**Which of the crystals that contain tin has the wanted minimum direct gap**

Which of these 8 crystals that contain tin reaches a minimum direct gap of 3.86 eV, to within 0.09 eV? Candidates were calculated one by one, optB86b-vdW in VASP 6.6.1. The structures had been relaxed with PBE beforehand.

Known beforehand for each candidate is its mean atomic mass:

```
candidate    structure  mean atomic mass (u)
SnSe2O6           Pa-3                    41
WSnO5               Pm                    55
Ca2TiSnO6       P4/mmm                    34
Si3SnO8            P-4                    28
Ge2SnTe3         P-3m1                   108
SnC                R3m                    65
Rb2Sn2I3Cl3       Pmmm                    90
BaTi2SnO6         I4mm                    45
```

In crystals that contain tin, the mean atomic mass and minimum direct gap have mostly moved in opposite directions in earlier results: a higher mean atomic mass, a smaller minimum direct gap. That is used to pick the next candidate.

WSnO5 first: 1.12 eV. Too low, so next a crystal with a lower mean atomic mass: Si3SnO8 (28 u), which gives 3.81 eV. That is close enough to 3.86 eV to be within the tolerance, so this crystal is the one sought.